**Finding the pressure that gives RuSn2 (I4/mcm) a chosen density of states near the Fermi level**

Here we look for the pressure at which the density of states near the Fermi level of RuSn2 (I4/mcm) equals 0.624 states/eV per atom, within 0.005 states/eV per atom, based on PBEsol calculations in VASP. Runs are available only at the following settings: 0, 5, 10, 15 and 20 GPa.

The first calculation is done at 0 GPa and comes out at 0.661 states/eV per atom. Since the first value, taken at one end of the available settings, was too high, the remaining candidates all lie on a single side. Next comes 5 GPa, and it gives 0.627 states/eV per atom. That is within the tolerance of the target, so the search ends after two runs in total.